Finding the pressure that sets the lattice parameter c of HgPbS2 (R3m)

This search finds the pressure for which the lattice parameter c of HgPbS2 (R3m) equals 20.4395 Å within 0.0200 Å. Calculations: r2SCAN+D3(BJ), VASP 6.6.1. Calculations exist for 0, 1.5, 3, 4.5 and 6 GPa and for no other settings.

At 0 GPa, the first run gives 20.6175 Å. The value so far is too high. Since pressure usually shortens the lattice parameters, the next setting is 3 GPa. It gives 20.4434 Å. This lies within the tolerance of the target. The search took two runs.